The search here runs through 10 crystals that contain boron, looking for an effective electron mass of 0.43 mₑ within 0.05 mₑ. Each candidate is calculated in turn with LDA, using CP2K 2026.2. The table below lists the minimum direct gap of each candidate, taken from earlier calculations.

```
candidate,structure,minimum direct gap (eV)
Ga2B2AsN3,Pmm2,1.417
BP,zinc blende,3.470
InBN2,Pmn2_1,1.198
ScBS3,R-3c,1.728
In2BN3,P3m1,0.459
YScB2O6,R-3,4.615
Sc2BN3,P3m1,2.221
Al2BAs2P,I-4m2,1.007
B2O3,P3_121,6.622
B6PN5,P-6m2,0.552
```

Previous results offer a hint for crystals that contain boron: where the minimum direct gap is larger, the effective electron mass is mostly larger too. A calculation for B6PN5 opens the search and yields 0.12 mₑ. Since the value is below the target, ScBS3 follows, its minimum direct gap of 1.728 eV being larger. It returns 0.74 mₑ. By a linear estimate from the last two results, the target lies near a minimum direct gap of 1.140 eV. The closest remaining candidate is InBN2, at 1.198 eV, which yields 0.36 mₑ. Going by a straight line through the last two results, the target should sit at a minimum direct gap of about 1.296 eV. Next comes Ga2B2AsN3 (1.417 eV), giving 0.53 mₑ. After four runs, the search ends without a match. Judging by the results so far and the rule that steered the search, the crystal being sought should have a minimum direct gap between 1.198 eV and 1.417 eV, yet none of the untried candidates falls in that range. The nearest result came from InBN2, at 0.36 mₑ.